### Finding the strain along [110] under uniaxial stress that gives BP (zinc blende) a target minimum direct gap

Target: a minimum direct gap of 3.22 eV for BP (zinc blende), within 0.01 eV. The strain along [110] under uniaxial stress is varied in PBEsol runs with GPAW. We can run at -1.5, -1, -0.5 and 0 % only.

The first run, at 0 %, gives 3.38 eV. Because the first run already sits at the end of the available range and its result is too high, the search continues on the one remaining side with -0.5 %, which yields 3.30 eV. A straight line through the last two runs reaches the target at about -1.00 %. The nearest available setting, -1 %, gives 3.22 eV. This is within tolerance of the target, so the search ends.